The share of Rh replaced by Ir is varied until the formation energy of RhSbSe (P2_13) comes to -0.56 eV/atom, within 0.01 eV/atom. The runs use MACE-MPA-0 in MACE 0.3.16. A run can be set up at 0, 25, 50, 75 and 100 %, but not at any other setting.

A first run at 75 % gives -0.48 eV/atom. The result is too high, but a single run does not show the direction. The next run, at 100 %, gives -0.46 eV/atom. The last step took the value further from the target. The next run is at 50 %, on the other side, and gives -0.50 eV/atom.

The direction was right, but the step was too short. Going further to 25 % gives -0.53 eV/atom. The target is still ahead in the same direction. The next run is at 0 %. It gives -0.56 eV/atom. That meets the target within the tolerance, so the search finishes with five runs.